We want to know at what strain along [100] under uniaxial stress the mean nearest-neighbour distance of In2CuAg9Sn4 (Cm) comes to 2.848 Å, give or take 0.001 Å. To find out, we run PBEsol in VASP 6.6.1. You can pick from 0, +1, +2 and +3 %, and no other settings are possible for the runs.

Starting at 0 %, we obtain 2.856 Å.

The first run, at the outermost setting, gave a value that is too high. With that, the search can only move in one direction. Next comes +1 %, with a result of 2.853 Å.

A straight line through the last two runs reaches the target at about +2.7 %. The nearest setting available is +3 %, which gives 2.846 Å.

Fitting a straight line to the last two points gives about +2.4 %. The closest setting we can use is +2 %, with a result of 2.851 Å.

The target of 2.848 Å lies between the results for the neighbouring settings +2 % and +3 %, but neither result is within the tolerance. The closer of the two is +3 %, with 2.846 Å. A straight line between the two results reaches 2.848 Å at about +2.6 %.